The search is for one of 15 crystals that contain titanium with a formation energy of -0.4379 eV/atom, give or take 0.1000 eV/atom. Each candidate is calculated in turn with SevenNet-0 in SevenNet. To guide the search, the mean atomic mass of each candidate is listed below:

| candidate | structure | mean atomic mass (u) |
|---|---|---|
| SrCaTi2O6 | Fm-3m | 32 |
| TiSnPb2O6 | P4/mmm | 68 |
| HfTiN2 | Cm | 64 |
| HfTi2PbO6 | R32 | 58 |
| Zr3TiNb2N6 | C2/m | 49 |
| TiReGe | P-62m | 102 |
| BaSrTi2O6 | Fm-3m | 42 |
| TiNbSiGe | Pm | 60 |
| Ba2ZrTiO6 | P4mm | 51 |
| HfTiC2 | R3m | 63 |
| Ti2GaCo3 | P6_3/mmc | 57 |
| ZrTi2Pb3O9 | Cmmm | 64 |
| Ti3Co3Si2Ge | P-62m | 50 |
| LaTiO3 | P3m1 | 47 |
| Ti2Cu3Ag | P3m1 | 66 |

Past results for crystals that contain titanium point the way, since a higher mean atomic mass in these crystals has mostly come with a higher formation energy.

SrCaTi2O6 goes first, and its formation energy comes out at -3.1522 eV/atom. The result is below the target, so we turn to a crystal with a higher mean atomic mass, namely TiSnPb2O6 (68 u), which gives -1.8572 eV/atom. Since the value falls short, we look for a higher mean atomic mass and choose TiReGe, with 102 u. Its result is -0.4688 eV/atom. This crystal fits the target of -0.4379 eV/atom, and the search ends here.